**Films that contain cadmium: locating a crystal with a prescribed electron affinity**

To identify a crystal with an electron affinity of 3.97 eV (tolerance 0.07 eV) among 11 films that contain cadmium, PBE calculations were run in GPAW 26.7.0 for one candidate at a time. Structural relaxation had been carried out beforehand with PBEsol, and those structures were used without change. The table below gives the band gap for each candidate, as obtained in previous calculations.

```
candidate,crystal structure,film,band gap (eV)
MgCdSe2(110),I-42d,8.5 Å,2.093
MgCdSnO4(010),–,"10 Å, Mg at the surface",1.374
CdGeSnO4(010),–,"10 Å, Ge at the surface",1.491
Cd3Hg2Ge5N10(11-20),–,"8 Å, Hg at the surface",0.327
CdGeAs2(110),I-42d,16.8 Å,0.567
CdS(110),zinc blende,18.6 Å,1.393
Zn2Cd2S3O(11-20),–,"8 Å, O at the surface",1.834
Zn2CdTe3(100),I-4m2,11.0 Å,1.545
Cd2SnO4(010),–,"10 Å, Cd at the surface",0.668
ZnCdSnO4(010),–,"10 Å, Zn at the surface",1.046
MgCdSeS(11-20),P3m1,4.2 Å,2.946
```

For films that contain cadmium, previous results indicated that a larger band gap was mostly accompanied by a smaller electron affinity. This trend was used to choose the next candidate.

Starting with MgCdSnO4(010), we obtained 5.29 eV. Since the value exceeded the target, the next candidate had a larger band gap. This was MgCdSeS(11-20) (2.946 eV), which gave 3.45 eV. The value was below the target. A crystal with a smaller band gap, MgCdSe2(110) at 2.093 eV, was calculated next and yielded 3.98 eV. This crystal was therefore the one sought, and the search ended.